Our goal is to find, among 11 crystals of three elements, a crystal with a minimum direct gap of 0.881 eV, to within 0.200 eV. The minimum direct gap is calculated with vdW-DF-cx in Quantum ESPRESSO 7.5, one candidate at a time. The crystal structures were relaxed beforehand with PBEsol, and these calculations start from those structures.

To guide the choice we have the mean atomic mass for all candidates, as listed here.

| candidate | structure | mean atomic mass (u) |
|---|---|---|
| HfTiO4 | Pc | 48.4 |
| HfNiSn | half-Heusler | 118.6 |
| BaZrS3 | Pnma | 64.9 |
| MgTiO3 | R-3c | 24.0 |
| Cd2TeSe | Pmn2_1 | 107.8 |
| CaMgS2 | R-3m | 32.1 |
| Li5BrCl4 | Immm | 25.6 |
| KAsF6 | R-3m | 28.5 |
| W3MoO12 | I4mm | 52.5 |
| SrMg2As2 | P-3m1 | 57.2 |
| Bi2SeO2 | I4/mmm | 105.8 |

For crystals of three elements, earlier results suggest that a higher mean atomic mass mostly goes with a smaller minimum direct gap. That tells us which candidate to try.

Our first choice is SrMg2As2, and we get 1.666 eV.

Too high. BaZrS3, whose mean atomic mass is 64.9 u, is higher in mean atomic mass and gives 0.940 eV.

This is the crystal we were looking for, so the search ends here.